From 14 crystals of space group Pm-3m, a crystal with a volume per atom of 23.192 Å³, within 0.800 Å³, was sought. Each candidate was calculated individually with SCAN in GPAW 26.7.0. The table below lists the mean atomic mass, known in advance for each candidate.

| candidate | mean atomic mass (u) |
|---|---|
| Sn | 119 |
| Sc3TlC | 70 |
| Sb | 122 |
| K3SF | 34 |
| ZnNi3C | 51 |
| MgZn3O4 | 36 |
| Si | 28 |
| Y3TlC | 97 |
| As | 75 |
| Ge | 73 |
| GaAl3N4 | 26 |
| YB6 | 22 |
| In | 115 |
| Na3AuO | 56 |

For crystals of space group Pm-3m, previous results indicated that a higher mean atomic mass was mostly accompanied by a larger volume per atom. This trend was used to choose the next candidate.

The search began with Sc3TlC, which gave 18.470 Å³.

The next candidate, Y3TlC, was chosen for its higher mean atomic mass of 97 u, because the previous value was too low. It gave 23.373 Å³.

With this result, the crystal that was looked for had been found.